We screen 10 crystals of space group R3m for a longitudinal speed of sound of 5.36 km/s, with a tolerance of 0.10 km/s. Each calculation uses PET-OMat-S in UPET and treats a single candidate.

Known values of the mean nearest-neighbour distance, from earlier calculations, are listed for each candidate in the table.

```
candidate    mean nearest-neighbour distance (Å)
MgCd3HgS5                                  2.541
Ga5Sb2P3                                   2.441
Si11GeC2                                   2.173
GaIn3Sb4                                   2.805
ZnSiN2                                     1.792
Al2Ga3BiAs4                                2.511
AlGa3InAs5                                 2.502
SrTiNi2P2                                  2.403
AlGaSbAs                                   2.541
Ta2GaC                                     2.345
```

Previous results on crystals of space group R3m indicate that the longitudinal speed of sound is mostly lower where the mean nearest-neighbour distance is larger. The search relies on this trend.

The search begins with GaIn3Sb4. Its longitudinal speed of sound is 3.42 km/s. This falls short of the target. The next candidate has a smaller mean nearest-neighbour distance. We choose Ga5Sb2P3, with 2.441 Å, which yields 4.67 km/s. A straight line through the last two results puts the target at a mean nearest-neighbour distance of about 2.240 Å. Among the remaining candidates, Si11GeC2 comes nearest, at 2.173 Å. It gives 7.90 km/s. By a linear estimate, the target corresponds to a mean nearest-neighbour distance of about 2.384 Å. SrTiNi2P2, at 2.403 Å, is the nearest remaining choice. It yields 5.49 km/s. The search ends without a match. The results so far and the search rule place the wanted crystal at a mean nearest-neighbour distance between 2.403 Å and 2.441 Å. No untried candidate has a mean nearest-neighbour distance in that range. The closest result was that of SrTiNi2P2, at 5.49 km/s.